Among 14 films that contain cadmium, I looked for one with a band gap of 0.7 eV, within 0.1 eV. I calculated the band gap with PBEsol in VASP 6.6.1, one candidate at a time.

Each candidate's mean nearest-neighbour distance is known from earlier calculations and is given in the following table.

```
candidate	crystal structure	film	mean nearest-neighbour distance (Å)
Cd2PCl(11-20)	P3m1	6.4 Å	2.482
Mg4CdS5(100)	I-4m2	6.0 Å	2.404
MgCdS2(11-20)	P3m1	4.1 Å	2.393
Cd2AsCl(11-20)	P3m1	8.8 Å	2.554
Cd5SeS4(11-20)	R3m	8.3 Å	2.486
CdSe(10-10)	–	11 Å, Se at the surface	2.589
Cd2TeSe(11-20)	P3m1	4.5 Å	2.614
Cd3TeSe2(10-10)	–	11 Å, Te at the surface	2.641
Cd3Ni(111)	Cu3Au type	7.1 Å	2.780
Zn3Cd2Se2S3(11-20)	R3m	8.0 Å	2.342
Cd2PI(11-20)	P3m1	8.7 Å	2.564
Sc2Cd3Ag3(0001)	–	10 Å, Ag at the surface	2.863
Al2CdSnSb4(010)	Cm	4.5 Å	2.668
Sr2CdPt2(100)	Immm	6.8 Å	2.801
```

The choice of candidates follows earlier results for films that contain cadmium: there, those whose mean nearest-neighbour distance is larger mostly have a band gap that is smaller.

First I calculated Cd5SeS4(11-20) and got 1.6 eV. That is too high, so I moved to a crystal with a larger mean nearest-neighbour distance: Cd3TeSe2(10-10), at 2.641 Å. It gave 0.7 eV. That matches the target of 0.7 eV within the tolerance, which makes this crystal the one sought. The search took two runs.